Tuning the electron affinity of Cs2GeCl6 (Fm-3m) by thickness of a film with (111) faces

At which thickness of a film with (111) faces does the electron affinity of Cs2GeCl6 (Fm-3m) come to 3.72 eV, within 0.02 eV? I settle this with HSE06@PBE calculations in GPAW 26.7.0. Before these calculations, I had relaxed the crystal structures with LDA. My calculations are restricted to the settings 5.7, 11.4, 17.1 and 22.8 Å, so I cannot evaluate any value in between.

I begin with a run at 22.8 Å and obtain 4.05 eV. Because the starting setting was already at the edge of the range and its result was too high, the search can only move in one direction. I take 17.1 Å and obtain 4.01 eV. I continue further in the same direction, to 11.4 Å. The result is 3.93 eV. Moving in the same direction, I run next at 5.7 Å and obtain 3.72 eV. This is within the tolerance, so I stop here.